Screening crystals that contain hafnium for a target volume per atom

Which of 14 crystals that contain hafnium has a volume per atom of 28.33 Å³, to within 0.70 Å³? Each candidate is calculated in turn with PBE in the unnamed plane-wave code. For each candidate, the mean atomic mass is known in advance:

| candidate | structure | mean atomic mass (u) |
|---|---|---|
| Hf2B2O | Immm | 79 |
| HfSi2 | Cmcm | 78 |
| Hf4Cl3 | P4/mmm | 117 |
| HfB2 | R-3m | 67 |
| Hf3F2 | Pm-3m | 115 |
| HfSi2B2 | P6/mmm | 51 |
| Sr2HfF3 | P6/mmm | 68 |
| HfMoTe6 | P312 | 130 |
| La4HfO | F-43m | 125 |
| Hf3O2 | R-3m | 113 |
| Hf3H4 | P-3m1 | 77 |
| Hf3SnS8 | R-3m | 76 |
| HfMoTe6 | Pm | 130 |
| HfC | wurtzite | 95 |

In earlier results for crystals that contain hafnium, those with a higher mean atomic mass have mostly had a larger volume per atom. This trend, which holds for crystals that contain hafnium, is used to guide the choice.

Starting with HfB2, the result is 11.74 Å³. Too low, so La4HfO is chosen next for its higher mean atomic mass of 125 u. Its result is 37.44 Å³. This is too high, so a crystal with a lower mean atomic mass is tried next: HfC, whose mean atomic mass is 95 u. It gives 14.91 Å³. Drawing a straight line through the two latest results gives a mean atomic mass of about 113 u. Hf3O2, with 113 u, is the nearest of those remaining and gives 14.18 Å³. The result for Hf3O2 moved away from the target, against the rule of thumb, so the mean atomic mass is not all that counts. As the result is too low, the search moves to a higher mean atomic mass, choosing Hf4Cl3 (117 u). This gives 27.88 Å³. That matches the target of 28.33 Å³, and the search stops after five runs.